We want the biaxial strain in the (100) plane that brings the band gap of Ga2O3 (C2/m) to 2.010 eV. A deviation of up to 0.009 eV is accepted. The runs use PBE+D3(BJ), in SIESTA. Structural relaxation was done first, with PBEsol, not with the method used for the values here. Bear in mind that the runs are limited to 0, +1, +2 and +3 %.

To begin, we take 0 %. This yields 2.201 eV. The first setting was the outermost one available. Its value was too high. So the remaining choices all lie on one side. We try +2 % next and obtain 2.077 eV.

On a straight line through the last two results, the target lies at about +3.1 %. At +3 %, the nearest available setting, we get 2.012 eV. That is close enough to 2.010 eV. The search stops after three runs.